A target maximum zone-centre phonon frequency without LO shift among crystals of space group R32

One at a time, 13 crystals of space group R32 are calculated with SevenNet-0 in SevenNet until one gives a maximum zone-centre phonon frequency without LO shift of 165 cm⁻¹ within 30 cm⁻¹.

As a starting point, the table below gives the volume per atom of each candidate from earlier calculations.

| candidate | volume per atom (Å³) |
|---|---|
| ZrAl2PbO6 | 10.71 |
| CeIn2PbO6 | 14.39 |
| LuScAl2O6 | 9.89 |
| Ti3Nb3Bi2 | 19.13 |
| NaLiNb2Se6 | 24.71 |
| NaLiNb2O6 | 11.83 |
| SrAl2SnO6 | 10.72 |
| Zr3Mn3Bi2 | 19.68 |
| LaDyAl2O6 | 10.77 |
| TaNbH2O6 | 9.12 |
| LaScAl2O6 | 10.50 |
| CeGa2PbO6 | 12.12 |
| NaLiNb2S6 | 21.05 |

Earlier results for crystals of space group R32 indicate that those with a larger volume per atom mostly have a lower maximum zone-centre phonon frequency without LO shift, which is used to guide the search.

We begin with ZrAl2PbO6, obtaining 770 cm⁻¹.

Since the value is too high, Zr3Mn3Bi2 is tried next, having a larger volume per atom of 19.68 Å³. It yields 191 cm⁻¹.

The result matches the target of 165 cm⁻¹, so this crystal is the one sought.